## Which pressure brings Al8Sn3C3 (C2/m) to the wanted lattice parameter b?

Our target is a lattice parameter b of 3.2669 Å for Al8Sn3C3 (C2/m), within 0.0040 Å. We vary the pressure and calculate each setting with PBE in SIESTA. At present the workflow accepts just the settings 0, 2.5, 5 and 7.5 GPa.

We start at 0 GPa and get 3.2938 Å.

The result so far is too high. Since pressure usually shortens the lattice parameters, the search moves to 5 GPa, which gives 3.2423 Å.

The last two runs define a straight line that meets the target at roughly 2.6 GPa. We take 2.5 GPa, the nearest available setting, and obtain 3.2678 Å.

This falls within the tolerance, which completes the search in three runs.